To establish the pressure that gives SiC (P6_3mc) a mean nearest-neighbour distance of 1.872 Å (tolerance 0.001 Å), a series of Tersoff calculations was performed with LAMMPS 22 Jul 2025. Runs are available at 0, 3, 6 and 9 GPa and at no other settings.

The search started at 0 GPa, where the value obtained was 1.888 Å. The next setting, 6 GPa, was selected on physical grounds: the value so far was too high, and pressure usually brings the atoms closer together. This run gave 1.872 Å. The result is within the tolerance, and no further runs were needed. In total the search took two runs.